Searching crystals that contain niobium for a wanted formation energy

We looked for a crystal with a formation energy of -1.03 eV/atom, give or take 0.08 eV/atom, among 10 crystals that contain niobium. Candidates were calculated one by one with WC in SIESTA 5.4.2.

Earlier calculations give the mean nearest-neighbour distance of each candidate, listed below.

| candidate | structure | mean nearest-neighbour distance (Å) |
|---|---|---|
| Nb4P2O | P-6m2 | 2.2636 |
| Hf3Nb2MoN6 | P-3m1 | 2.2118 |
| Zr2Nb2RuN5 | R3m | 2.1931 |
| SrCaNb2O6 | P4/mmm | 2.1625 |
| Zr2Nb2MoN5 | R3m | 2.2099 |
| Hf3Nb2SiN6 | P-3m1 | 2.1483 |
| TiNb5N6 | Cmmm | 2.1617 |
| Nb4Sb2O | P-6m2 | 2.3967 |
| KBa2Nb3O9 | P-3m1 | 2.1907 |
| TaNbP2 | Imm2 | 2.5214 |

For crystals that contain niobium, earlier results point to a rule: a larger mean nearest-neighbour distance usually means a higher formation energy. That guides the choice of candidates.

The search begins with Zr2Nb2RuN5, at -1.39 eV/atom. The result is below the target, so the next candidate should have a larger mean nearest-neighbour distance. Hf3Nb2MoN6, with 2.2118 Å, comes out at -1.66 eV/atom. That went the wrong way: Hf3Nb2MoN6 is further from the target, which shows that the mean nearest-neighbour distance doesn't decide everything. We carry on. Since that is too low, we pick Nb4P2O, whose mean nearest-neighbour distance is larger at 2.2636 Å. Its result is -0.98 eV/atom. With -0.98 eV/atom, Nb4P2O reaches the target. It took three runs.